### Screening crystals that contain hafnium for a target formation energy

A search was undertaken among 12 crystals that contain hafnium for a formation energy of −2.853 eV/atom, within 0.100 eV/atom. Candidates are treated individually, with PBEsol in VASP 6.6.1. Earlier calculations provide the mean nearest-neighbour distance for every candidate, as set out in the following table.

```
candidate	structure	mean nearest-neighbour distance (Å)
HfMn6Sn6	P6/mmm	2.6985
HfTiNi6	P-6m2	2.4787
La4Hf3TiO14	R-3m	2.1070
SrHfTiSnO6	Pmm2	2.0351
Zr2HfTiS8	P-42m	2.4386
Lu2HfSiO7	Cm	1.8444
HfS2	Pca2_1	2.5003
Zr3Hf2Pb	P-6m2	3.1045
Zr2HfW3N6	P-6	2.0579
SrHfTiSnO6	F-43m	2.1324
BaCaZrHfO6	Pmmm	2.2267
HfSe	WC type	2.6912
```

Earlier results for crystals that contain hafnium show that those with a larger mean nearest-neighbour distance mostly have a higher formation energy, and this guides the choice of candidates.

The first candidate is Zr2HfTiS8, whose formation energy comes out as −1.323 eV/atom.

The last result is too high, so a crystal with a smaller mean nearest-neighbour distance was taken next: Zr2HfW3N6, with a mean nearest-neighbour distance of 2.0579 Å. It gave −1.243 eV/atom.

The result for Zr2HfW3N6 moved away from the target, contrary to the rule of thumb, which indicates that mean nearest-neighbour distance is not the only factor. The search continues. Since the value exceeds the target, the next candidate was chosen with a smaller mean nearest-neighbour distance. This is Lu2HfSiO7, at 1.8444 Å, and the result was −3.405 eV/atom.

A linear estimate from the last two results suggests a mean nearest-neighbour distance of roughly 1.8989 Å. The closest remaining candidate is SrHfTiSnO6 (Pmm2), with 2.0351 Å, whose calculation yielded −2.929 eV/atom.

The result matches the target of −2.853 eV/atom, so this is the crystal that was looked for.